## Cs2CdPbBr6 (P4/mmm): steering its band gap with the share of Br replaced by Cl

Which share of Br replaced by Cl brings the band gap of Cs2CdPbBr6 (P4/mmm) to 1.521 eV, give or take 0.030 eV? Runs with r2SCAN in VASP settle it. The available runs cover 0, 16.7, 50, 83.3 and 100 % and nothing in between.

The search opens at 0 %, where the result is 1.142 eV. With the first run at an extreme setting already falling short, the search can move in one direction only. It continues with 16.7 % and obtains 1.159 eV. The result is closer, but not yet at the target, so we continue to 50 % and get 1.516 eV. This lies close enough to the target to end the search.